### Matching a set density for C (diamond) by varying the strain along [111] under uniaxial stress

Runs with MACE-MPA-0 in MACE 0.3.16 are used to determine the strain along [111] under uniaxial stress at which C (diamond) has a density of 3.524 g/cm³, within 0.008 g/cm³. Results can only be obtained for -2.4, -1.2, 0, +1.2 and +2.4 %.

At -2.4 %, the first calculation gives 3.564 g/cm³.

At this stage the result is too high. It is known that stretching a crystal usually lowers its density, so the search moved to -1.2 %, which gave 3.524 g/cm³.

The result is within the tolerance, and no further runs are needed.